# MoN (P6_3mc): mean nearest-neighbour distance against biaxial strain in the (0001) plane

The task is to find the biaxial strain in the (0001) plane for which the mean nearest-neighbour distance of MoN (P6_3mc) equals 2.142 Å, allowing 0.001 Å. Runs are done with PBE in Quantum ESPRESSO. The available settings are -2, -1, 0, +1 and +2 %. No runs are possible between or beyond them.

Began at +1 % and got 2.151 Å.

As the value is too high and stretching a crystal usually moves its atoms apart, the search moves to 0 %. This gives 2.146 Å.

The last two runs, joined by a straight line, meet the target at roughly -0.8 %. Using -1 %, the nearest available, gives 2.142 Å.

Inside the tolerance, so search finished. Total: three runs.

The runs, tabulated in the order they were performed:

| strain (%) | mean nearest-neighbour distance (Å) |
|---|---|
| 1 | 2.151 |
| 0 | 2.146 |
| -1 | 2.142 |